# Which biaxial strain in the (001) plane gives ZrTiO4 (Pmma) the wanted mean nearest-neighbour distance

The goal is to find the biaxial strain in the (001) plane at which the mean nearest-neighbour distance of ZrTiO4 (Pmma) comes to 1.952 Å, give or take 0.002 Å. The tool for this is PET-MAD-S 1.6, run in UPET. Runs were possible at a fixed set of values, namely -4.5, -3, -1.5 and 0 %.

The first run, at 0 %, gives 1.982 Å.

So far the value is too high. Physics tells us that stretching a crystal usually moves its atoms apart. That points the search toward −1.5 %. The run there gives 1.980 Å.

The last step went the right way, but not far enough. The next run goes further, to −3 %, and gives 1.969 Å.

A straight line through the last two runs reaches the target at about −5.3 %. The nearest available setting is −4.5 %, which gives 1.952 Å.

That counts as a match for 1.952 Å. The search stops after four runs.